# Finding a wanted minimum direct gap among crystals that contain bismuth

Using VASP 6.6.1 with G0W0@PBEsol, we go through 11 crystals that contain bismuth, one at a time, to find a minimum direct gap of 3.70 eV within 0.10 eV. We took structures that had already been relaxed with PBEsol.

Below, each candidate is listed with its mean atomic mass, which we already know.

| candidate | structure | mean atomic mass (u) |
|---|---|---|
| Sc2BiClO4 | P4/mmm | 49.8 |
| Ca3BiCl3 | Pm-3m | 62.2 |
| Sc2BiIO4 | P4/mmm | 61.2 |
| TlBiS2 | R-3m | 119.4 |
| KHf2BiO6 | Amm2 | 70.1 |
| ScNiBi | half-Heusler | 104.2 |
| Ca2BiCl | P3m1 | 81.1 |
| YV2BiO8 | I-4m2 | 44.0 |
| GaInBi2O6 | P-6m2 | 69.8 |
| KBiS2 | R-3m | 78.0 |
| YNiBi | half-Heusler | 118.9 |

We let earlier results for crystals that contain bismuth guide the choice. In those, the ones with a higher mean atomic mass mostly have a smaller minimum direct gap. First up is TlBiS2. Its minimum direct gap is 0.53 eV. Too low. We move to Ca3BiCl3, whose mean atomic mass is lower at 62.2 u, and get 3.29 eV. A linear estimate from the last two results points to a mean atomic mass near 53.7 u. Among those left, Sc2BiClO4 is closest with 49.8 u, and its result is 3.97 eV. A straight line through the last two results puts the target at a mean atomic mass of about 54.7 u. Of the crystals left, Sc2BiIO4 comes nearest, at 61.2 u, and gives 3.84 eV. After four runs, the search ends without a match. Judging by the results so far and the rule that guided the search, the crystal we want should have a mean atomic mass between 61.2 u and 62.2 u, but none of the untried candidates falls in that range. The closest result came from Sc2BiIO4, at 3.84 eV.